Which of 12 crystals that contain lutetium has a longitudinal speed of sound of 3.9 km/s, within 0.1 km/s? To answer this, the longitudinal speed of sound is calculated with PBEsol in VASP for one candidate after another. Each candidate's mean atomic mass is already available and is shown in the table below.

```
candidate              mean atomic mass (u)
LuOF (R-3m)                            70.0
LuYZnOs (F-43m)                       129.9
LuScInN3 (Imm2)                        62.8
LuNi2Ge2 (I4/mmm)                      87.5
LuScAl2O6 (P-3m1)                      37.0
LuScTa2O8 (P2)                         59.2
LuCdSn (half-Heusler)                 135.4
Rb2LuYMg8Sb8 (C2/m)                    80.2
LuScNi2Sb2 (R3m)                       96.8
CsLuF4 (R-3m)                          64.0
LuSc3N4 (P-43m)                        45.7
LiLuCu2 (Heusler)                      77.3
```

Since earlier results for crystals that contain lutetium mostly pair a higher mean atomic mass with a lower longitudinal speed of sound, the mean atomic mass of each candidate serves as a guide to its longitudinal speed of sound.

First, LuScTa2O8 is calculated, giving 5.5 km/s. This is too high, so the next candidate has a higher mean atomic mass: LuScNi2Sb2, whose mean atomic mass is 96.8 u. It gives 4.9 km/s. That is too high. A candidate with a higher mean atomic mass is needed, so LuYZnOs (129.9 u) comes next and gives 3.9 km/s. With this result, the search for a crystal near 3.9 km/s is complete.